This search finds the pressure that brings the lattice parameter b of YSc2Al2GaN6 (C2) to 9.32 Å, with a tolerance of 0.01 Å. All runs were done with PET-OMat-S+D3(BJ) in UPET 0.3.1. For this question, the choice is limited to 0, 2, 4 and 6 GPa, since those are the only settings at which runs are possible.

The first run, at 0 GPa, gives 9.39 Å. The current value is too high, and pressure usually shortens the lattice parameters. This points to 2 GPa as the next setting. The run gives 9.35 Å. The last two runs suggest, by a straight line, a setting of about 3.5 GPa. At 4 GPa, the closest available, the result is 9.32 Å. That result is close enough to the target, and the search ends.